We look for the strain along [11-20] under uniaxial stress that brings the band gap of NbCuO3 (R-3c) to 0.202 eV within 0.006 eV, calculating with PBE in VASP. Within this protocol, a run can be made at each of -3, -2, -1 and 0 %, and at no setting outside this list.

We begin at 0 %, which yields 0.328 eV.
The value obtained at the extreme setting used first is too high. This leaves only the settings on one side to be examined, beginning with -2 %, for which the calculation gives 0.246 eV.
A linear estimate from the last two points puts the target near -3.1 %, so the run is made at -3 %, the closest setting available, and gives 0.201 eV.
That is within the tolerance, and no further run is needed.

For reference, every run from the steps above is collected here in the order it was made.

\begin{tabular}{lr}
\hline
strain (\%) & band gap (eV) \\
\hline
0 & 0.328 \\
-2 & 0.246 \\
-3 & 0.201 \\
\hline
\end{tabular}